### The interlayer binding energy of sheets that contain gallium and a search for a set value

We search 8 sheets that contain gallium for an interlayer binding energy of 0.349 J/m², allowing 0.007 J/m². One candidate at a time is calculated with MACE-MPA-0+D3(BJ) in MACE. Earlier calculations give the layer spacing of each candidate:

```
candidate,form,layer spacing (Å)
GaInSe2,"turned 180°, Se over Se",9.22
GaSe,"turned 180°, Se over Se",9.00
Ga2SeS,"turned 180°, S over Ga",8.08
Ga2TeSe,"turned 180°, Te over a hollow",7.96
GaInSeS,"turned 180°, Se over Ga",8.16
GaInTeSe,"turned 180°, Te over a hollow",8.26
GaInS2,"turned 180°, S over In",8.05
GaTe,"turned 180°, Te over Ga",8.21
```

Guide for the search: in earlier results for sheets that contain gallium, a larger layer spacing mostly came with a lower interlayer binding energy.

First comes GaInSeS, whose interlayer binding energy is 0.327 J/m².

The result is too low. With a smaller layer spacing of 8.05 Å, GaInS2 is next and gives 0.344 J/m².

That meets the tolerance. The search ends here after two runs.